# Screening crystals of space group R-3 for a target minimum direct gap

From a set of 11 crystals of space group R-3, a crystal with a minimum direct gap of 2.922 eV is sought, with a tolerance of 0.100 eV. The minimum direct gap is computed for one candidate at a time using r2SCAN in the unnamed plane-wave code. The table below lists the previously calculated mean nearest-neighbour distance for each of the candidates.

| candidate | mean nearest-neighbour distance (Å) |
|---|---|
| NbGaCl6 | 2.44 |
| CaGeO3 | 1.96 |
| MgSnSe3 | 2.67 |
| Na2TaAsO6 | 1.95 |
| Ba2TaBiO6 | 2.18 |
| Lu2CdSiO6 | 1.92 |
| MoSnH2O6 | 1.55 |
| Al2S3 | 2.38 |
| ScInF6 | 2.02 |
| MgGeO3 | 1.89 |
| Ca2ScBiO6 | 2.13 |

The selection of candidates is guided by earlier results for crystals of space group R-3, in which a larger mean nearest-neighbour distance mostly goes with a smaller minimum direct gap. The first candidate is MgSnSe3, whose minimum direct gap comes out as 0.811 eV. The value lies below the target. The search therefore moves to Al2S3, whose mean nearest-neighbour distance of 2.38 Å is smaller, and obtains 2.891 eV. The value agrees with the target of 2.922 eV within the tolerance, so this crystal is the one being looked for.